For BaFe2S4 (I4/m), we look for the strain along [001] under uniaxial stress that gives a volume per atom of 18.550 Å³ within 0.009 Å³. Each run is a calculation with LDA in VASP. Each run must use one of the following settings: -1.5, -1, -0.5 and 0 %.

The run at 0 % serves as a starting point and gives 18.659 Å³.

Because the current value is too high and stretching a crystal usually gives it more volume, the setting is moved accordingly. The run at -0.5 % gives 18.601 Å³.

The last two runs suggest, by a linear estimate, a setting of about -0.94 %. The closest one available is -1 %, and it yields 18.544 Å³.

This result lies within the tolerance of the target, and the search ends here.